Among 11 crystals of space group Cm, we want one whose volume per atom is 13.93 Å³, within 0.60 Å³. The volume per atom is calculated for each candidate in turn, with r2SCAN in the unnamed plane-wave code. Each candidate's mean atomic mass is known beforehand and is listed here.

| candidate | mean atomic mass (u) |
|---|---|
| La5LuO9 | 67.6 |
| YSc4InN6 | 39.0 |
| Si6GeSnC4 | 34.0 |
| Ga2SnPbAs2P2 | 84.6 |
| Mg3Al2SnO8 | 26.7 |
| GaIn4As5 | 90.4 |
| Al4As2PN | 37.8 |
| Ta3WSi4Ge4 | 94.1 |
| Ag3Te2C3SN3 | 57.4 |
| Y2SiSnO7 | 39.7 |
| NaLi2Sc3N3Cl3 | 26.7 |

For crystals of space group Cm, earlier results point to a trend: the mean atomic mass and the volume per atom mostly rise together. So a higher mean atomic mass suggests a larger volume per atom, and we pick accordingly. First up is Al4As2PN, with a volume per atom of 18.51 Å³. Too high. Next is Mg3Al2SnO8, whose mean atomic mass is lower at 26.7 u, and it gives 10.63 Å³. The straight line through the two most recent results hits the target at about 31.3 u in mean atomic mass. Nearest remaining is Si6GeSnC4, at 34.0 u, giving 13.69 Å³. So this is the one, and the search ends here.